Selecting among crystals that contain tin a crystal with a chosen volume per atom

The task is to find, among 16 crystals that contain tin, a crystal whose volume per atom is 21.225 Å³, allowing a deviation of 1.000 Å³. We calculate the candidates one after another with PET-OMat-S+D3(BJ) in UPET.

The following table lists the known mean atomic mass of each crystal.

| candidate | mean atomic mass (u) |
|---|---|
| Sn3Se5S (P31m) | 87 |
| HfSn2Se5S (Cm) | 94 |
| VSnS4 (P3m1) | 50 |
| SnSiO4 (I4_1/amd) | 35 |
| SnSiO4 (P2_1/c) | 35 |
| Sr2TiSnO6 (I4/m) | 44 |
| CsSnBr3 (cubic perovskite) | 98 |
| Ba2TiSnO6 (P4/mmm) | 54 |
| Sn3Se4S2 (P3m1) | 82 |
| SnC (P6_3/mmc) | 65 |
| PtSnSe2S2 (Pm) | 89 |
| MgSn2I3Br3 (P31m) | 98 |
| Mg4SiGeSn2N8 (P1) | 34 |
| MgSnO3 (R-3) | 38 |
| ZnSnN2 (F-43m) | 53 |
| GeSnO4 (Cmmm) | 43 |

For crystals that contain tin, earlier results suggest a simple rule: where the mean atomic mass is higher, the volume per atom is mostly larger as well. We let this rule guide the search.

To begin with, we calculate Sn3Se4S2 and find a volume per atom of 24.557 Å³.

The result exceeds the target. Following the rule of thumb, we move to a lower mean atomic mass and calculate SnC, whose mean atomic mass is 65 u. The result is 21.177 Å³.

This is the crystal we were looking for, and the search ends here after two runs.